This section locates, by PBEsol calculations in Quantum ESPRESSO, the pressure for which the volume per atom of SiC (P3m1) equals 10.05 Å³ within 0.02 Å³. Calculations are available only at 0, 2.5, 5 and 7.5 GPa.

The first run, at 0 GPa, gives 10.33 Å³. It is known that pressure lowers the volume per atom. As the result was too high, the search moved to 2.5 GPa and obtained 10.22 Å³. From the last two runs, a linear estimate puts the target at about 6.4 GPa. The closest available setting is 7.5 GPa, which gives 10.01 Å³. The target falls between the values at 2.5 GPa and 7.5 GPa. A run at the intermediate setting 5 GPa gives 10.11 Å³. Although 10.05 Å³ falls between the results for the adjacent settings 5 GPa and 7.5 GPa, neither lies within the tolerance. The closest result is 10.01 Å³, from 7.5 GPa. A linear estimate between the two places the target at about 6.5 GPa.